At which pressure does the lattice parameter a of NaZnSb (P4/nmm) come to 4.3974 Å, within 0.0050 Å? This is found out here by a series of calculations with optB86b-vdW, carried out in VASP 6.6.1. Runs are restricted to a fixed set of settings, namely 0, 1, 2 and 3 GPa.

To begin with, a calculation is made at 0 GPa. It gives 4.4372 Å.

So far the result is too high. It is known that pressure usually shortens the lattice parameters. Accordingly, 1 GPa is tried next, and 4.4003 Å is obtained.

The result is close enough to the target, 4.3974 Å, and no further runs are needed. In total, two runs were made.